# Finding the strain along [0001] under uniaxial stress that gives Al2AsP (P3m1) the mean nearest-neighbour distance we want

At what strain along [0001] under uniaxial stress does the mean nearest-neighbour distance of Al2AsP (P3m1) reach 2.379 Å, to within 0.001 Å? In this example we answer that question with PET-MAD-S 1.6 calculations in UPET. Runs are possible at -3, -2, -1 and 0 %, and at no other settings in between or beyond these.

Our first calculation is at 0 %. The result is 2.401 Å.

So far the value is too high. Since stretching a crystal usually moves its atoms apart, the next setting to try is −2 %, which gives 2.386 Å.

A straight line through the last two runs reaches the target at about −2.9 %. The nearest setting available is −3 %, which gives 2.379 Å.

This is near enough to 2.379 Å, so we stop after three runs.

Here, in order, is the full list of runs that we have just worked through.

```
strain (%)  mean nearest-neighbour distance (Å)
0                                         2.401
−2                                        2.386
−3                                        2.379
```